**Choice of biaxial strain in the (0001) plane to reach a specified density for MgGeN2 (P3m1)**

Using SevenNet 0.13.0 with SevenNet-l3i5, a series of runs is made to locate the biaxial strain in the (0001) plane at which the density of MgGeN2 (P3m1) matches 4.18 g/cm³ to within 0.01 g/cm³. Runs may be carried out at -0.75, 0, +0.75 and +1.5 %, and at no other settings.

Starting at 0 % yields 4.21 g/cm³. It is known that stretching a crystal usually lowers its density. With the present value too high, the search therefore moves to +1.5 %, which returns 4.13 g/cm³.

On a linear estimate from the two most recent runs, the target lies near +0.56 %. A run at +0.75 %, the nearest available setting, gives 4.17 g/cm³. The result is within tolerance, which concludes the search.